Which of 9 crystals that contain lead has a maximum zone-centre phonon frequency without LO shift of 341.0 cm⁻¹, to within 10.0 cm⁻¹? We calculate the maximum zone-centre phonon frequency without LO shift for one candidate at a time, using PET-OMat-S+D3(BJ) in UPET. Each candidate is listed below together with its mean atomic mass, which is known beforehand.

| candidate | structure | mean atomic mass (u) |
|---|---|---|
| HgPbTe2 | P3m1 | 165.7 |
| Cu2SnPbSe4 | I-4 | 96.1 |
| PbTiO3 | cubic perovskite | 60.6 |
| Cs2ZnPbBr6 | I4/m | 101.8 |
| TiCu2PbSe4 | I-4 | 87.3 |
| ZnPbP2 | I-42d | 83.6 |
| HgPb3Se4 | Pm | 142.3 |
| K4PbTeC | R3m | 71.9 |
| Rb2SnPbBr6 | P4/mmm | 97.6 |

For crystals that contain lead, earlier results indicate that mean atomic mass and maximum zone-centre phonon frequency without LO shift mostly run against each other. A higher mean atomic mass tends to mean a smaller value of maximum zone-centre phonon frequency without LO shift, and we let this steer the search.

We start with K4PbTeC, for which the calculation gives 625.5 cm⁻¹. This is too high, so we turn to a crystal with a higher mean atomic mass: HgPb3Se4, whose mean atomic mass is 142.3 u. It gives 160.2 cm⁻¹. This is too low, so we turn to a crystal with a lower mean atomic mass: Cs2ZnPbBr6, whose mean atomic mass is 101.8 u. It gives 170.8 cm⁻¹. That falls short, so we pick a candidate with a lower mean atomic mass, namely ZnPbP2 (83.6 u), which yields 343.8 cm⁻¹. With this result the search ends, since the crystal matches the target of 341.0 cm⁻¹.